The question addressed is which of 10 crystals that contain molybdenum reaches a formation energy of -0.204 eV/atom, within 0.020 eV/atom. The formation energy is obtained candidate by candidate from PBE+D3(BJ) calculations in GPAW. As a basis for the selection, the table lists the previously known mean atomic mass of each candidate.

```
candidate    structure  mean atomic mass (u)
Mo4SeS7             Pm                 57.27
WMoTe2Se2       Pmn2_1                115.49
ReMoTe3S          P3m1                116.17
W2Mo2Te3S5          Cm                 91.89
TiWMo2Se8           Pm                 87.95
Li2Mo6P3Cl3         Pm                 56.35
Mo4Te2Se3S3         Pm                 81.01
WMo3Te8             Pm                124.37
Mo2Se3S             Cm                 76.81
MoPBr           P6_3mc                 68.94
```

Earlier results for crystals that contain molybdenum show that those with a higher mean atomic mass mostly have a higher formation energy. This guides the choice of candidates. For Li2Mo6P3Cl3, the first candidate, the formation energy comes out as -0.382 eV/atom. As the result falls short of the target, the next candidate should have a higher mean atomic mass. Mo2Se3S, at 76.81 u, is chosen and yields -0.765 eV/atom. For Mo2Se3S the result departs from the target rather than approaching it. The mean atomic mass therefore cannot be the sole guide, and further candidates are examined. Since the result is too low, the search moves to a higher mean atomic mass. The candidate WMo3Te8, whose mean atomic mass is 124.37 u, gives -0.219 eV/atom. Accordingly, this is the crystal sought, and the search is concluded.